Here we search for the biaxial strain in the (0001) plane that brings the minimum direct gap of BN (P-6m2) to 5.60 eV within 0.02 eV, using HSE06@PBE in GPAW. Before these calculations, the structures had been relaxed with r2SCAN+rVV10, which is not the method used for the values here. Our choice is restricted to 0, +1.5, +3 and +4.5 %, because these are the only settings at which a run can be done.

The starting run at 0 % comes out at 5.86 eV.

With the first run at one end of the range giving too high a value, the search can only continue toward the other end. The next step is +1.5 %, which yields 5.73 eV.

A straight line through the last two runs reaches the target at about +3.0 %. The nearest setting available is +3 %, and it gives 5.60 eV.

With this, we are within the tolerance of the target, and no further runs are needed.